This part of the work searches over thickness of a film with (110) faces for GaAs (zinc blende) until its ionisation energy matches 5.162 eV to within 0.006 eV, using r2SCAN calculations in VASP. Runs are only possible at 6.1, 10.2, 14.3 and 18.4 Å.

Starting from 14.3 Å, we get 5.145 eV. Since the value is too low and one run can't show the direction, we checked 18.4 Å as well, which gives 5.137 eV. The last step took us further from the target, so we tried 10.2 Å on the opposite side. The result is 5.166 eV. This is close enough to the target of 5.162 eV, and we stop after three runs.